This search goes through 10 crystals that contain iron to find one with a band gap on the k-point mesh of 3.96 eV, within 0.10 eV. Candidates are calculated one by one with PBE+U, using VASP 6.6.1. A gap below 0.1 eV counts as zero.

Each candidate's formation energy is known from earlier calculations. The values are:

| candidate | formation energy (eV/atom) |
|---|---|
| Ba3Fe2O5F2 (I4/mmm) | -2.835 |
| KFeAgO2 (Cccm) | -1.112 |
| Fe2PbF8 (I422) | -2.488 |
| Gd12Fe6Sn (Im-3) | -0.082 |
| Cs2RbFeO3 (P2_13) | -1.487 |
| Ca3Ta2FeO9 (C2) | -3.198 |
| Rb2Ca2FeO4 (C2/m) | -2.161 |
| Nb2Mn2Fe2O9 (P-3c1) | -2.275 |
| Rb4FeGe2O7 (P-1) | -1.979 |
| Zr2CdFe2F14 (C2/m) | -3.357 |

For crystals that contain iron, earlier results give a useful rule: when the formation energy is higher, the band gap on the k-point mesh is mostly smaller. The choice below follows this rule.

The first candidate is Fe2PbF8. Its band gap on the k-point mesh comes out as 2.36 eV. The value is short of the target, so a crystal with a lower formation energy comes next. For Zr2CdFe2F14, with -3.357 eV/atom, the result is 3.97 eV. No further crystals need to be checked, because this result is within the tolerance. This crystal is the one that was looked for.